# Dependence of the volume per atom of Zr2NiPtSi4 (Pm) on biaxial strain in the (100) plane

The aim was to find the biaxial strain in the (100) plane at which the volume per atom of Zr2NiPtSi4 (Pm) reached 15.988 Å³, within 0.050 Å³. This was determined by calculations with r2SCAN in VASP. Runs were possible only at the following settings: -1.5, 0, +1.5 and +3 %.

The initial setting was −1.5 %, for which 15.628 Å³ was obtained.

The current value was too low, and because stretching a crystal usually gives it more volume, the search turned to the side this implied. At +1.5 % the result was 16.131 Å³.

A linear estimate put the target at approximately +0.6 %. The closest setting that could be used was 0 %, where the result was 15.873 Å³.

No available setting met the tolerance. The target, 15.988 Å³, fell between the results at 0 % and +1.5 %, and of these 0 % came nearest, giving 15.873 Å³. Linear interpolation between them suggested a setting of about +0.7 %.